The question is at which pressure the density of SiGeC (Ima2) reaches 4.936 g/cm³, within 0.020 g/cm³. I answered it with PBEsol calculations in SIESTA. The choice is limited to 0, 3, 6 and 9 GPa, so any answer has to be one of those.

I started at 0 GPa, which gives 4.544 g/cm³. At this point the result is too low. The physics helps here: pressure raises the density. So 3 GPa is the sensible next step, and it returns 4.686 g/cm³. A linear estimate from the last two runs says about 8.3 GPa. So the next run is at 9 GPa, the nearest available, giving 4.940 g/cm³. The result is within the tolerance around the target, which ends the search after three runs.